An effective hole mass of 1.87 mₑ, with a tolerance of 0.06 mₑ, is to be found among 9 crystals that contain tin. Each candidate is calculated separately with PBEsol in CP2K. Structural relaxation was done separately with PBE, and the relaxed structures were used as input.

For each candidate, band gap is already known from earlier calculations and is listed here:

```
candidate	structure	band gap (eV)
TiSi2SnO8	Pm	1.45
Zr5SnN8	R-3m	1.07
Hf2Sn3O10	Cmmm	1.99
Hf5SnN8	R-3m	1.43
Si4GeSnN8	Pm	2.78
ZrTiSiSnO8	I-4m2	2.40
Cs2CdSnI6	P4/m	0.64
Li8SnO6	R-3	3.70
Ti5SnN8	R-3m	0.67
```

Earlier results for crystals that contain tin indicate that those with a larger band gap mostly have a larger effective hole mass, and the choice was guided by this.

The search begins with Hf5SnN8. Its effective hole mass comes out as 0.63 mₑ. As the result is below the target, Si4GeSnN8 was chosen next for its larger band gap (2.78 eV). This gives 1.31 mₑ. Too low a value is obtained, so the search moves to a larger band gap. Li8SnO6, at 3.70 eV, gives 2.10 mₑ. No crystal meeting the criterion was identified in three runs. The required band gap is estimated to lie between 2.78 eV and 3.70 eV, judging from the results obtained and the rule followed in the search. None of the candidates not yet computed has a value in that range. The best result was recorded for Li8SnO6: 2.10 mₑ.